Selecting among crystals of the ReO3 type by elastic constant C44

The aim is to find, among 8 crystals of the ReO3 type, a crystal whose elastic constant C44 comes to 61.8 GPa within 2.0 GPa. The elastic constant C44 of one candidate at a time is calculated with PBEsol in VASP.

For each candidate, the mean nearest-neighbour distance is already available from earlier calculations and is collected in the table that follows.

| candidate | mean nearest-neighbour distance (Å) |
|---|---|
| TcO3 | 1.86 |
| ReO3 | 1.88 |
| YCl3 | 2.61 |
| YBr3 | 2.75 |
| MoO3 | 1.90 |
| WO3 | 1.90 |
| YH3 | 2.11 |
| BiF3 | 2.26 |

For crystals of the ReO3 type, earlier results show that the mean nearest-neighbour distance and the elastic constant C44 mostly move in opposite directions, with a larger mean nearest-neighbour distance usually meaning a lower elastic constant C44. This pattern guided which candidates were tried.

Calculating ReO3 first yields an elastic constant C44 of 68.1 GPa.

Since the value lies above the target, the search moves to a larger mean nearest-neighbour distance and takes MoO3 (1.90 Å), which yields 62.7 GPa.

This crystal is therefore the one the search was looking for, found after two runs.